This search looks for the strain along [0001] under uniaxial stress at which the minimum direct gap of Cs2GaAgCl6 (P-3m1) equals 2.30 eV, to within 0.01 eV. All runs are done with PBE in GPAW 26.7.0. A run can be set up at 0, +0.8, +1.6 and +2.4 %, but not at any other setting.

Starting at +0.8 %, the calculation gives 2.35 eV. The value lies above the target. Since the direction is not yet known, a second run follows at +2.4 %. It gives 2.42 eV.

Drawing a straight line through the last two results puts the target near -0.34 %. The next run is at 0 %, the nearest setting available, and gives 2.30 eV. That meets the target within the tolerance, so the search finishes with three runs.